Which of 11 crystals that contain indium has a band gap of 1.473 eV, within 0.080 eV? The band gap was calculated for one candidate at a time with r2SCAN in the unnamed plane-wave code. All calculations start from structures relaxed with PBEsol. The table below lists the mean atomic mass of each candidate, which is already known.

```
candidate,structure,mean atomic mass (u)
InCo2Cu,Cm,74.1
In2Co3Te2,R-3m,94.5
In4B2Sb5N,P3m1,92.0
Y2ScInN4,C2/m,49.2
AlGaIn2O6,Cm,42.2
LuGa2InO6,R3,52.5
Ba3In2O6,I4/mmm,67.1
In2CuAgS4,I-4,66.2
InAg4,P-6m2,109.3
In2Co3Pd3Bi2,Pmm2,114.4
Sc4GaInN6,Pm,37.4
```

In earlier results for crystals that contain indium, crystals with a higher mean atomic mass have mostly shown a smaller band gap. This observation is used to choose among the candidates.

The value obtained for InAg4, the starting candidate, is 0.000 eV. As the result falls short of the target, the search moves to a lower mean atomic mass. The next candidate, Ba3In2O6 (67.1 u), yields 1.403 eV. The result falls within the tolerance, so this crystal is the one that was looked for, and the search ends after two runs.